Calculations with r2SCAN in VASP 6.6.1 determine the share of Zr replaced by Ta at which the density of Zr6NiGe2 (P-62m) comes to 13.923 g/cm³, within 0.300 g/cm³. Calculations are available only at 0, 33.3, 50, 83.3 and 100 %.

A first run at 33.3 % yields 9.305 g/cm³. The value is too low. With only one run, the direction is unknown, so 50 % is tried next and gives 10.512 g/cm³. By a straight line through the last two results, the target lies at about 97 %. Run at the nearest setting, 100 %: 14.440 g/cm³. The target lies between the results at 50 % and 100 %, so the next run is at 83.3 %, between them. It gives 13.062 g/cm³. Between the neighbouring settings 83.3 % and 100 %, the results pass the target 13.923 g/cm³ without either coming within the tolerance. Setting 100 % comes closest, with 14.440 g/cm³. By linear interpolation the target would be reached at about 94 %.